**The Debye temperature of YTl (CsCl type) as a function of share of Tl replaced by Mg**

Calculations with PBEsol in VASP 6.6.1 are used to answer one question: at which share of Tl replaced by Mg does YTl (CsCl type) reach a Debye temperature of 254 K, within 5 K? Not every setting can be computed. The runs are limited to 0, 33.3, 66.7 and 100 %.

The search begins at 100 %, and this run gives 274 K. The first setting tried was the outermost one available. The value it produced was too high. Only one direction is left open. The next run uses 66.7 % and returns 252 K. That is close enough to 254 K, and we can stop here.